Among 8 crystals of space group R-3m, which has an elastic constant C11 of 52.4 GPa? We accept a deviation of 10.0 GPa. The elastic constant C11 comes from MACE-MPA-0 calculations in MACE, one candidate at a time.

The mean nearest-neighbour distance of every candidate is known from earlier calculations. The table lists them.

```json
[
  {"candidate": "ZrCdN2", "mean nearest-neighbour distance (Å)": 2.31},
  {"candidate": "Bi", "mean nearest-neighbour distance (Å)": 3.09},
  {"candidate": "Ga4InN5", "mean nearest-neighbour distance (Å)": 2.16},
  {"candidate": "CoCu", "mean nearest-neighbour distance (Å)": 2.50},
  {"candidate": "ScAl3Cd2O8", "mean nearest-neighbour distance (Å)": 1.99},
  {"candidate": "Mn2GaTlNi4", "mean nearest-neighbour distance (Å)": 2.48},
  {"candidate": "Ga2In3N5", "mean nearest-neighbour distance (Å)": 2.25},
  {"candidate": "Cd2AsCl", "mean nearest-neighbour distance (Å)": 2.85}
]
```

Earlier results for crystals of space group R-3m link the two properties: a larger mean nearest-neighbour distance usually means a lower elastic constant C11. We use this to choose.

First comes CoCu, with a result of 331.1 GPa. The result exceeds the target, so a larger mean nearest-neighbour distance is needed. Bi has 3.09 Å and gives 50.3 GPa. This is the crystal we looked for.